## Matching a wanted mean nearest-neighbour distance within crystals of space group R-3 that contain oxygen: a computational search

Among 10 crystals of space group R-3 that contain oxygen, we look for a mean nearest-neighbour distance of 1.975 Å, allowing 0.010 Å. Candidates are calculated one after another with r2SCAN+rVV10 in VASP 6.6.1. For all candidates, the mean atomic mass is known in advance:

| candidate | mean atomic mass (u) |
|---|---|
| GeSnO3 | 47.9 |
| Mn3TeO6 | 38.8 |
| Na2NbSbO6 | 35.7 |
| Li2VSbO6 | 28.3 |
| MgSiO3 | 20.1 |
| Si3SnO6 | 29.9 |
| CaSnO3 | 41.4 |
| La2FeBiO6 | 63.9 |
| Sn2O3 | 57.1 |
| Ge2O3 | 38.7 |

In earlier results for crystals of space group R-3 that contain oxygen, candidates with a higher mean atomic mass were mostly those with a larger mean nearest-neighbour distance. This informs which one we try next.

Our first calculation, for Li2VSbO6, yields 1.895 Å.

Since the value falls short, we try Ge2O3, whose mean atomic mass is higher at 38.7 u. It gives 1.904 Å.

The value is too low, and GeSnO3, having a higher mean atomic mass of 47.9 u, is therefore examined. It gives 1.995 Å.

By a linear estimate the target lies at a mean atomic mass of about 45.9 u. CaSnO3 (41.4 u) is the nearest candidate left and gives 2.100 Å.

For CaSnO3, the value went the wrong way despite its mean atomic mass, which shows that other factors matter too. The search goes on. To bring the value down, the search moves to a lower mean atomic mass and takes Mn3TeO6 (38.8 u), which gives 1.979 Å.

This is the crystal we were after, which completes the search.